# Identification of a crystal with a given minimum direct gap among crystals that contain indium

Among 8 crystals that contain indium, one with a minimum direct gap of 0.83 eV, within 0.06 eV, was sought. The minimum direct gap was calculated for one candidate at a time with VASP at the r2SCAN level. All structures had been relaxed previously, using PBE.

The table below gives the previously known mean atomic mass of each candidate.

```
candidate    structure  mean atomic mass (u)
Al4InAs2P3          Cm                    47
AlGaIn2S6           Cm                    52
Sc2Hf2InN5        R-3m                    63
ScAlInN3          Imm2                    38
YScInN3           I4mm                    48
Al2Ga2InAs5        R3m                    68
Ga3In2P5            Cm                    59
Mg4NbInO8          I-4                    31
```

Earlier results for crystals that contain indium show that those with a higher mean atomic mass mostly have a smaller minimum direct gap. This is used to guide the choice of candidates. Mg4NbInO8 was calculated first, yielding a minimum direct gap of 3.22 eV. A result above the target was obtained, so Al2Ga2InAs5 was selected, having a higher mean atomic mass of 68 u. The calculation gave 0.57 eV. A linear estimate from the last two results indicated a mean atomic mass of about 64 u. The nearest remaining candidate, Sc2Hf2InN5 (63 u), yielded 1.04 eV. The search was ended without a match. From the results obtained so far and the rule by which the search was guided, the mean atomic mass of the wanted crystal is expected to lie between 63 u and 68 u, but none of the untried candidates falls in that interval. The closest result was obtained for Sc2Hf2InN5, with 1.04 eV.